**Pressure required for a given change in volume per atom of Ga2In3As2P3 (R3m)**

Target: change in volume per atom of Ga2In3As2P3 (R3m) equal to −1.4 % ± 0.2 %, varying the pressure. Method: PBEsol, run in the unnamed code. Runs can be performed at 1, 2, 3 and 4 GPa, and at no other setting.

Starting at 3 GPa, the result is −4.0 %.

The value is below the target. To find which way the setting must move, a second run is made at 2 GPa, which gives −2.8 %.

Assuming a straight line through the last two results, the target lies near 0.8 GPa. The run is made at the closest available setting, 1 GPa, and gives −1.4 %.

The tolerance is met, and no further runs are needed. The search took three runs.